**Biaxial strain in the (0001) plane required for a target density in CoNi3 (R-3m)**

This entry documents a search for the biaxial strain in the (0001) plane at which CoNi3 (R-3m) attains a density of 8.702 g/cm³ (tolerance 0.030 g/cm³), using PET-OMat-S in UPET. Results exist for the settings -1.5, 0, +1.5 and +3 % only. Intermediate settings were not computed.

The first run, at 0 %, gives 9.057 g/cm³.

As stretching a crystal usually lowers its density, and the value obtained so far was too high, the search continued with +1.5 %. The result was 8.866 g/cm³.

On a straight line through the last two results, the target lies at approximately +2.8 %. At +3 %, the closest available setting, the value is 8.682 g/cm³.

This is within the tolerance, and the search ends here.